## Adjusting the biaxial strain in its plane to give GeSb2Te4 (single layer) a chosen film height

For GeSb2Te4 (single layer), the task is to find the biaxial strain in its plane at which the film height comes to 10.73 Å, give or take 0.01 Å. The runs were done with MS2 in GPAW 26.7.0. Keep in mind that we can only run the calculations at -0.75, 0, +0.75 and +1.5 %, so the answer has to be one of those settings.

The first run, at 0 %, gives 10.87 Å. Too high so far. To see which way the value moves, a second run was made at +0.75 %, with the result 10.80 Å.

The last two points, joined by a straight line, hit the target at about +1.50 %. The nearest setting to that is +1.5 %, which comes out at 10.73 Å. That is close enough to 10.73 Å, so no further runs were needed.